Searching among crystals of space group P4/mmm that contain bromine for a crystal with a chosen band gap

Among 11 crystals of space group P4/mmm that contain bromine, one with a band gap of 4.8 eV within 0.1 eV is sought. The calculations use HSE06@PBE in GPAW, one candidate at a time. Relaxation of the structures had been done with PBEsol before this step. The mean atomic mass is already known for each candidate and is listed below.

| candidate | mean atomic mass (u) |
|---|---|
| Cs3NaIBrCl2 | 87 |
| Ag2BrCl | 83 |
| Cs2PdBr4 | 99 |
| CsKPb2Br6 | 107 |
| Rb3I2Br | 98 |
| NaLiBr2 | 47 |
| Na2IBr | 63 |
| Cs2IBr | 118 |
| RbNaBr2 | 67 |
| Na2BrCl | 40 |
| K3I2Br | 75 |

For crystals of space group P4/mmm that contain bromine, earlier results indicate that band gap mostly falls where mean atomic mass is higher. The search uses this to pick candidates.

1. For the first candidate, NaLiBr2, the band gap comes out at 5.6 eV.
2. Since the result is too high, Na2IBr is chosen next for its higher mean atomic mass of 63 u, and it gives 4.8 eV.

Here the result is within the tolerance around the target 4.8 eV, so this is the crystal sought.